Problem: find the pressure for which the calculated lattice parameter a of HfTi6C7 (R-3m) lies within 0.002 Å of 3.072 Å. Method: PBE, in VASP. Only the following settings are available for runs: 0, 4, 8 and 12 GPa.

Starting at 0 GPa, we find 3.103 Å. Here pressure usually shortens the lattice parameters. With the value so far too high, that places the next run at 4 GPa, and the result there is 3.087 Å. A straight line through the last two runs reaches the target at about 7.8 GPa. The nearest available setting is 8 GPa, which gives 3.072 Å. That is within the tolerance, and the search is complete.